Finding the pressure that gives ZrTiPb2O6 (P4/mmm) a chosen density

We want to find the pressure at which ZrTiPb2O6 (P4/mmm) has a density of 8.07 g/cm³, give or take 0.02 g/cm³. To get there we run r2SCAN calculations in VASP. The list of possible settings is short: 0, 3, 6, 9 and 12 GPa. Nothing outside that list can be run.

A first run at 12 GPa gives 8.56 g/cm³. The result is too high. It helps to recall that pressure raises the density. Following that, we try 9 GPa, which gives 8.45 g/cm³.

Putting a straight line through the last two results puts the target at roughly -1.4 GPa. The closest setting is 0 GPa, and there we get 8.07 g/cm³. That is within the tolerance of the target, so the search ends here.